This search looks for the biaxial strain in the (100) plane that gives Hg5TeS4 (I-4m2) a density of 6.98 g/cm³, within 0.01 g/cm³. Each run is a calculation with MACE-MPA-0 in MACE. Runs were possible at a fixed set of values, namely 0, +1, +2 and +3 %.

A first run at 0 % returns 7.21 g/cm³. The value stands too high at this point. Because stretching a crystal usually lowers its density, the right move is clear. The search goes to +1 %. There it finds 7.13 g/cm³. A linear estimate from the last two runs puts the target near +2.9 %. We run at +3 %, the nearest setting. The result is 6.98 g/cm³. That is within the tolerance, so the search ends here.

Here are all the runs, in the order they were carried out.

```
strain (%),density (g/cm³)
0,7.21
1,7.13
3,6.98
```